Matching the band gap of Li2TaNbO6 (R3) to a goal through the strain along [1-100] under uniaxial stress

Using PBEsol in VASP, we look for the strain along [1-100] under uniaxial stress that brings the band gap of Li2TaNbO6 (R3) to 3.375 eV, with a tolerance of 0.005 eV. The available settings are limited to 0, +0.8, +1.6 and +2.4 %.

At 0 %, the first calculation yields 3.477 eV. The value from the first run, made at one end of the range of settings, is too high. The remaining candidates all lie on one side of it. Taking +0.8 % next, we get 3.445 eV. A straight line through the last two runs reaches the target at about +2.55 %. The nearest setting available is +2.4 %, which gives 3.375 eV. That is within the tolerance, so the search ends here.